We want a crystal with a mean nearest-neighbour distance of 2.4640 Å, within 0.0100 Å, from a list of 14 crystals of space group P3m1 that contain sulfur. Method: rev-vdW-DF2, program: VASP, one candidate per run. The candidates with their known mean atomic mass:

```
candidate    mean atomic mass (u)
ZrSn3Se4S4                     74
TaSnSe2S2                      87
Al2CuGeS5                      39
Nb2Sn2SeS7                     61
GaIn3Te2SeS                    98
B2CS                           16
W2Sn2Te3S5                     96
Fe3Cu3Se5S                     65
As4SeS                         68
TiSn3Se5S3                     75
TiReTeSeS2                     84
Nb4Te2Se3S3                    80
TiWTe2S2                       92
W4TeSe4S3                     106
```

For crystals of space group P3m1 that contain sulfur, past results show mean atomic mass and mean nearest-neighbour distance mostly rising together: a higher mean atomic mass, a larger mean nearest-neighbour distance. That steers the search. Run 1 is As4SeS, and the mean nearest-neighbour distance comes out as 2.5848 Å. Too high, so we chose Nb2Sn2SeS7, with a lower mean atomic mass of 61 u. It gives 2.5597 Å. A straight line through the last two results puts the target at a mean atomic mass of about 34 u. Of those left, Al2CuGeS5 (39 u) is closest, and it gives 2.4178 Å. Search closed after three runs without a hit. Going by the results so far and the rule we used to steer the search, the crystal we want should have a mean atomic mass between 39 u and 61 u, but none of the remaining candidates falls in that window. The closest was Al2CuGeS5, at 2.4178 Å.